A search through crystals of space group I4mm that contain oxygen for a specific effective hole mass

We have 11 crystals of space group I4mm that contain oxygen and want the one whose effective hole mass is 0.42 mₑ, give or take 0.02 mₑ. Each candidate is calculated separately with r2SCAN in the unnamed code.

The minimum direct gap of every candidate is available from previous calculations, listed below.

\begin{tabular}{lr}
\hline
candidate & minimum direct gap (eV) \\
\hline
HfTiSn2O6 & 2.5 \\
Ca4BiPO & 1.6 \\
HfTiPb2O6 & 3.1 \\
KNa2AgO2 & 2.6 \\
LaBiTeO2 & 1.5 \\
BaSrCa2Sb2O & 1.0 \\
Sr2Ca2BiSbO & 1.3 \\
HfTiGe2O6 & 3.1 \\
Ca4BiAsO & 1.6 \\
YBiTeO2 & 1.8 \\
Ca4BiSbO & 1.5 \\
\hline
\end{tabular}

Among crystals of space group I4mm that contain oxygen, a larger minimum direct gap has mostly gone together with a larger effective hole mass in earlier results, and we can use that to pick candidates.

I started with Ca4BiPO, which gives 0.33 mₑ. The result is below the target, so I moved to a crystal with a larger minimum direct gap, namely YBiTeO2 (1.8 eV). That gives 0.42 mₑ. So this crystal is the one, found after two runs.